Worked example: searching point defects in crystals that contain indium for a target substitution energy

Here is a search problem. Which of these 12 point defects in crystals that contain indium has a substitution energy of 1.7 eV to within 0.1 eV? We answer it with VASP at the PBEsol level, one candidate after another. From earlier calculations we already know the distance to the site's neighbours of every candidate:

| candidate | crystal structure | defect | mean distance to neighbours (Å) |
|---|---|---|---|
| LiTi2InO6 | R3 | Sn-doped, cell of 40 atoms | 2.150 |
| AlGa2InP4 | P-42m | Si-doped, cell of 32 atoms | 2.289 |
| AgInTe2 | R-3m | Zn-doped, cell of 28 atoms | 2.876 |
| ScAl2InS6 | R3 | Hg-doped, cell of 40 atoms | 2.845 |
| KInTe2 | I4/mcm | Cd-doped, cell of 32 atoms | 2.855 |
| In3Sb2As | P-3m1 | Se-doped, cell of 24 atoms | 2.906 |
| Ti2InN | P6_3/mmc | Zn-doped, cell of 32 atoms | 2.978 |
| GaInAs2 | R3m | P-doped, cell of 28 atoms | 2.485 |
| GaInCu2Se4 | I-4 | Hg-doped, cell of 32 atoms | 2.629 |
| InAgS2 | I-42d | Pt-doped, cell of 32 atoms | 2.362 |
| Al5InN6 | Cm | Ga-doped, cell of 24 atoms | 1.978 |
| AlIn3PN3 | P3m1 | Sn-doped, cell of 32 atoms | 2.107 |

For point defects in crystals that contain indium, earlier results show the distance to the site's neighbours and the substitution energy mostly moving in opposite directions, so a larger distance to the site's neighbours suggests a lower substitution energy. That guides our choice.

We start with Pt-doped InAgS2, which gives 1.4 eV. Being below the target, the result points to a smaller distance to the site's neighbours. For Si-doped AlGa2InP4 (distance to the site's neighbours 2.289 Å), the calculation gave 1.4 eV. This is too low, so a crystal with a smaller distance to the site's neighbours is chosen next: Sn-doped AlIn3PN3, with a distance to the site's neighbours of 2.107 Å. It gives 0.7 eV. The value for Sn-doped AlIn3PN3 went the wrong way. This shows that the distance to the site's neighbours is only a rough guide. Since the result is too low, Ga-doped Al5InN6 comes next. Its distance to the site's neighbours of 1.978 Å is smaller. The calculation gives 1.7 eV. That matches the target of 1.7 eV, so the search ends with this crystal.